Here the strain along [010] under uniaxial stress serves as the setting to be tuned. The goal is a volume per atom of 13.264 Å³ for ReMoO6 (Pmm2), within 0.010 Å³, as calculated with PBEsol in VASP. The search is restricted to -4.5, -3, -1.5 and 0 %, since runs are possible at these settings alone.

The initial setting is 0 %. It gives 13.509 Å³.

The value obtained so far was too high. It is known that stretching a crystal usually gives it more volume. The next run therefore used -1.5 %, on the side this points to. It gave 13.367 Å³.

A straight line through the last two runs reaches the target at about -2.6 %. The nearest available setting is -3 %, which gives 13.258 Å³.

This result lies within the tolerance, so the search ends here.